### Choosing the strain along [010] under uniaxial stress that gives B2PN (Cm) its target mean nearest-neighbour distance

Task: determine the strain along [010] under uniaxial stress for which the mean nearest-neighbour distance of B2PN (Cm) equals 1.632 Å to within 0.001 Å, using GFN1-xTB calculations in tblite. The runs are restricted to -1.5, -0.75, 0, +0.75 and +1.5 %, and no other settings are available.

We start at 0 % and obtain 1.628 Å.
So far the result is too low, and stretching a crystal usually moves its atoms apart. This points to +0.75 %, where we obtain 1.633 Å.
Result: +0.75 % gives 1.633 Å, which meets the target. Two runs were needed in all.
By interpolation, the setting for exactly 1.632 Å is about +0.600 %.